**A search among films with (100) faces for a crystal with a given minimum direct gap**

Aim of this experiment: find, among 13 films with (100) faces, one with a minimum direct gap of 1.1 eV (tolerance 0.2 eV). Method: LDA in SIESTA 5.4.2, one candidate after the other. Previous calculations provide the mean nearest-neighbour distance of all candidates, and we summarise them in the table that follows.

```
candidate,crystal structure,film,mean nearest-neighbour distance (Å)
ZnSiO3(100),C2/m,17.6 Å,1.7922
K5Ba2Sb3(100),I4/mmm,11.6 Å,3.4079
Ga2O3(100),C2/m,6.0 Å,1.8571
Y3P3Se2O10(100),–,"10 Å, Se at the surface",1.7401
HfTiO4(100),I-4m2,9.7 Å,1.9087
GeSnO4(100),Cmmm,9.8 Å,1.9137
Cd3Br4F2(100),I4/mmm,11.9 Å,2.3786
YPO4(100),–,"10 Å, O at the surface",1.6627
SnPbTeSe(100),P4/nmm,8.8 Å,2.9074
MgF2(100),rutile,13.9 Å,1.9511
BaZnAsF(100),P4/nmm,6.3 Å,2.4807
SrCu2S2(100),I4/mmm,11.2 Å,2.3916
SnO2(100),I4_1/amd,6.0 Å,2.0180
```

Among films with (100) faces, a larger mean nearest-neighbour distance mostly goes with a smaller minimum direct gap, as earlier results show. We use this to choose which candidate to calculate.

The first calculation, for MgF2(100), gives 6.5 eV.

The result is above the target. We therefore choose a candidate with a larger mean nearest-neighbour distance, namely K5Ba2Sb3(100) (3.4079 Å), and obtain 0.5 eV.

That is too low, so a crystal with a smaller mean nearest-neighbour distance is next: SnPbTeSe(100), with a mean nearest-neighbour distance of 2.9074 Å. It gives 0.6 eV.

We are below the target and go to a smaller mean nearest-neighbour distance: the calculation for BaZnAsF(100), with a mean nearest-neighbour distance of 2.4807 Å, yields 1.0 eV.

This value matches the target of 1.1 eV, so the crystal is the one sought, and we stop here.